Goal of this search: a maximum zone-centre phonon frequency without LO shift of 355 cm⁻¹ for CoSi2 (fluorite), with a tolerance of 2 cm⁻¹. The setting varied is biaxial strain in the (110) plane. Calculations use LDA in VASP. For this search, the available settings are -1.6, -0.8, 0, +0.8 and +1.6 %. Values in between cannot be calculated.

The first run, at +0.8 %, gives 346 cm⁻¹. The result is too low. One run says nothing about direction. So -0.8 % is tried. The result is 359 cm⁻¹. Draw a straight line through the last two results. It hits the target at about -0.31 %. We run the nearest setting, 0 %, and get 348 cm⁻¹. At this point the search stops. Neither -0.8 % nor 0 % is within the tolerance, although 355 cm⁻¹ lies between their results. The two are neighbours. Closest is -0.8 %, with 359 cm⁻¹. Interpolating linearly gives about -0.51 % for the target.